Data on Li2MnCoP2 (P-4m2): biaxial strain in the (001) plane and the resulting maximum zone-centre phonon frequency without LO shift

The question is which biaxial strain in the (001) plane gives Li2MnCoP2 (P-4m2) a maximum zone-centre phonon frequency without LO shift of 414.8 cm⁻¹, within 0.6 cm⁻¹. It is answered by calculations with PBE, carried out in the unnamed code. Calculations are available only at the following settings: -1, -0.5, 0, +0.5 and +1 %.

The first run, at 0 %, gives 411.6 cm⁻¹.

The value is too low. As a single run gives no direction, a second is made at −1 %, giving 417.7 cm⁻¹.

Drawing a straight line through the last two results gives about −0.52 % for the target. The run is made at −0.5 %, the nearest available setting, and yields 414.6 cm⁻¹.

This is within the tolerance, and the search ends after three runs.